We search for the share of N replaced by C that gives Nb4N5 (I4/m) a density of states near the Fermi level of 0.403 states/eV per atom within 0.008 states/eV per atom. The density of states near the Fermi level is calculated with PBEsol in VASP. Only the settings 0, 20, 60, 80 and 100 % are available for calculation.

Run 1 is at 80 % and gives 0.319 states/eV per atom. This is below the target. Since one run gives no direction, a second is made at 60 %. The result is 0.297 states/eV per atom. The last step went the wrong way. The next run is at 100 %, on the other side, and gives 0.400 states/eV per atom. This result matches the target of 0.403 states/eV per atom within the tolerance. The search ends here, after three runs.